The target is a density of 10.250 g/cm³ for V3Pt (Pm-3n), with a tolerance of 0.010 g/cm³. We vary the strain along [001] under uniaxial stress and compute each setting with PET-OMat-S in UPET 0.3.1. The setup permits runs at 0, +1, +2 and +3 %. No intermediate or further settings enter the calculation.

Starting at +1 %, we find 10.324 g/cm³. The current value is too high. Since stretching a crystal usually lowers its density, the search moves to +2 %, which gives 10.272 g/cm³. Since the last step helps but does not reach the target, we move on to +3 % and find 10.220 g/cm³. Neither +2 % nor +3 % gives a result within the tolerance, although the target of 10.250 g/cm³ lies between them and no setting exists in between. The closer of the two is +2 % with 10.272 g/cm³. Drawing a straight line between both results, we estimate +2.4 %.